For Ge2SiN4 (I-42d), the biaxial strain in the (001) plane is varied until the mean nearest-neighbour distance reaches 1.7816 Å within 0.0007 Å. Each run is a PBEsol calculation in Quantum ESPRESSO. No values are stored for settings other than -2, -1, 0, +1 and +2 %.

At 0 %, the starting run gives 1.7740 Å. It is known that stretching a crystal usually moves its atoms apart. With the current value too low, the next setting is +1 %, and it gives 1.7774 Å. The last two runs, joined by a straight line, point to about +2.2 %. The nearest setting available is +2 %, and it gives 1.7813 Å. Since this lies within the tolerance of the target, no further runs are needed.